# Which biaxial strain in the (001) plane gives MgO2 (Pa-3) the wanted mean nearest-neighbour distance

To find the biaxial strain in the (001) plane at which the mean nearest-neighbour distance of MgO2 (Pa-3) is 1.6564 Å, within 0.0020 Å, I ran a series of calculations with HSE06 in the unnamed code. The settings open to us are -4.5, -3, -1.5 and 0 %, and no other values can be run.

I started at 0 % and got 1.6672 Å. The value so far was too high, and since stretching a crystal usually moves its atoms apart, the next setting had to lie on the side that corrects this. I chose −1.5 %, which gave 1.6555 Å. Since this lies within the tolerance, the search was complete after two runs.